Which pressure sets the density of Zn (hcp) to a given value

Calculations with r2SCAN in GPAW were used to find the pressure at which the density of Zn (hcp) is 8.1 g/cm³, within 0.1 g/cm³. Only 0, 4, 8 and 12 GPa can be run, and nothing in between.

The initial calculation at 0 GPa gives 7.4 g/cm³.

Current result: too low. Pressure raises the density, so the correction points one way, and 8 GPa is the next run. It gives 8.1 g/cm³. This meets the target within the tolerance. Total: two runs.